A change in volume per atom of 3.338 %, within 0.300 %, is to be found among 10 chlorine-doped crystals. Calculations with CHGNet 0.3.0 in the chgnet package are carried out for one candidate at a time.

Values of the distance to the site's neighbours are available from earlier calculations for all candidates and are summarised in the following table.

```
candidate   crystal structure                      defect  mean distance to neighbours (Å)
MgZnO2                   P3m1  Cl-doped, cell of 32 atoms                             2.36
TiO2                     Pnma  Cl-doped, cell of 24 atoms                             2.43
Al2Ga2GeO8               C2/m  Cl-doped, cell of 26 atoms                             2.20
KBiS2                    R-3m  Cl-doped, cell of 28 atoms                             3.19
AlGaCu2S4               I-42m  Cl-doped, cell of 32 atoms                             2.81
TeO3                     R-3c  Cl-doped, cell of 32 atoms                             2.38
Cd4SeS3                 P-43m  Cl-doped, cell of 32 atoms                             2.82
SrS                 rock salt  Cl-doped, cell of 32 atoms                             3.12
MnP2O6                  P-31m  Cl-doped, cell of 27 atoms                             2.29
ZnInAsTe                  R3m  Cl-doped, cell of 28 atoms                             2.82
```

Earlier results for chlorine-doped crystals show that those with a larger distance to the site's neighbours mostly have a smaller change in volume per atom. This is used to guide the choice of candidates.

The calculation is first performed for Cl-doped ZnInAsTe, yielding a change in volume per atom of −0.073 %. This result is too low, so a crystal with a smaller distance to the site's neighbours is taken next: Cl-doped TeO3, with a distance to the site's neighbours of 2.38 Å. It gives 5.326 %. A linear estimate from the last two results puts the target at a distance to the site's neighbours of about 2.54 Å. The closest remaining candidate is Cl-doped TiO2 (2.43 Å), for which 2.528 % is obtained. For a target of 3.338 %, the results and the rule of the search point to a distance to the site's neighbours between 2.38 Å and 2.43 Å. None of the candidates not yet computed has a distance to the site's neighbours in this range, and the search was therefore concluded after three runs. The closest result was that of Cl-doped TiO2, at 2.528 %.